### Screening of sheets that contain selenium for a set electron affinity

LDA calculations in SIESTA 5.4.2 are run one candidate at a time to find which of 9 sheets that contain selenium has an electron affinity of 4.7 eV, within 0.1 eV. All calculations start from structures relaxed with rev-vdW-DF2.

Earlier calculations give the band gap for each candidate, as listed below.

```
candidate          form  band gap (eV)
GeSe       single layer            1.1
W2Te3Se        2 layers            1.0
MoSe2          3 layers            1.0
Sb2Se3     single layer            0.8
WTeSe          2 layers            1.1
MnGeP2Se6  single layer            0.7
Ge2SeS     single layer            1.3
SnSe           2 layers            0.8
Sc2Ge2Se5  single layer            1.0
```

Among sheets that contain selenium, a larger band gap has mostly gone with a smaller electron affinity in earlier results. The search uses this as a guide.

WTeSe is the first candidate. Its electron affinity is 4.0 eV.

Since the result is too low, Sb2Se3 is chosen for its smaller band gap (0.8 eV). It gives 4.7 eV.

This is within the tolerance of the target, so this crystal is the one sought.